## The pressure that gives ScAuGe (P6_3mc) a chosen density

Runs with PBEsol in the unnamed code determine the pressure at which ScAuGe (P6_3mc) has a density of 9.75 g/cm³, within 0.04 g/cm³. Only the settings 0, 2.5, 5 and 10 GPa are available for this search.

The search begins at 0 GPa, which yields 9.57 g/cm³. The current value is too low. It is known that pressure raises the density. This points the search to 2.5 GPa, and the run there gives 9.77 g/cm³. This lies within the tolerance, so the search stops here.